Goal: find the pressure at which SrZrFe2O6 (P4/mmm) has a change in volume per atom of -4.5 %, give or take 0.3 %. Method: PBEsol in VASP 6.6.1. Calculations were possible at 4, 8, 12 and 16 GPa, and at no other settings.

The first calculation, at 12 GPa, gives -5.7 %.

Below target. To see which way to go, the next run is at 8 GPa, with -4.3 %.

That meets the target of -4.5 % within the tolerance. The search is finished.

Interpolated, the setting for exactly -4.5 % is about 8.57 GPa.